For MnFe6Co (Pmm2), the question is which pressure yields a density of 9.340 g/cm³ within 0.020 g/cm³. Calculations with PBEsol, carried out in GPAW, provide the answer. Calculations are available only at the following settings: 0, 4, 8, 12 and 16 GPa.

At 12 GPa, the initial run returns 9.667 g/cm³. The current value is too high, and the physics offers a clear guide here: pressure raises the density. Following this, the search turns to 8 GPa, where the value is 9.561 g/cm³. The last two runs, joined by a straight line, point to roughly -0.3 GPa. At 0 GPa, the closest setting available, the value is 9.336 g/cm³. This meets the target of 9.340 g/cm³ within the tolerance, which concludes the search after three runs.